One at a time, 10 elemental crystals are calculated with PBEsol in ABINIT 10.8.3 until one reaches a bulk modulus of 292.7 GPa, within 7.0 GPa.

For each candidate, the volume per atom from earlier calculations is as follows:

```
candidate     volume per atom (Å³)
Se (Pm-3m)                   21.58
Se (P3_121)                  23.97
Al (fcc)                     16.22
Si (diamond)                 20.03
Ca (fcc)                     40.58
Ta (bcc)                     17.70
Bi (Pm-3m)                   33.39
Sb (Pm-3m)                   28.70
As (Pm-3m)                   19.50
Rh (fcc)                     13.53
```

Among elemental crystals, earlier results link a larger volume per atom to a lower bulk modulus in most cases. The search uses this.

For Bi, the first candidate, the bulk modulus comes out as 53.0 GPa. This is too low, so the next candidate has a smaller volume per atom: Rh, at 13.53 Å³. It gives 291.8 GPa. This crystal is the one sought, and the search ends.